The runs below seek the strain along [010] under uniaxial stress at which Si13Ge (Cm) has a mean nearest-neighbour distance of 2.3521 Å, within 0.0006 Å. All of them were carried out with r2SCAN in VASP 6.6.1. The settings available for runs are -1.6, -0.8, 0, +0.8 and +1.6 %, and each run uses exactly one of them.

The search begins at 0 %, where the result is 2.3563 Å. The value so far was too high, and since stretching a crystal usually moves its atoms apart, the search moved to -1.6 %, which gave 2.3464 Å.

According to a linear estimate based on the last two runs, the target is reached at about -0.68 %. The nearest available setting is -0.8 %, where the result is 2.3525 Å. That result lies close enough to the target of 2.3521 Å, and no further runs were needed.